# GeSe (R3m): setting the electron affinity by thickness of a film with (11-20) faces

We want to know at what thickness of a film with (11-20) faces the electron affinity of GeSe (R3m) comes to 4.031 eV, give or take 0.010 eV. To find out, we run HSE06@PBE in GPAW. Before running these calculations, we relaxed all structures with PBEsol. Runs can only be done at the following settings: 3.9, 7.8, 11.7 and 15.7 Å.

The first run, at 3.9 Å, gives 3.737 eV.

The first run, at the outermost setting, gave a value that is too low. With that, the search can only move in one direction. Next comes 11.7 Å, with a result of 4.026 eV.

This is within the tolerance of the target, so the search stops here.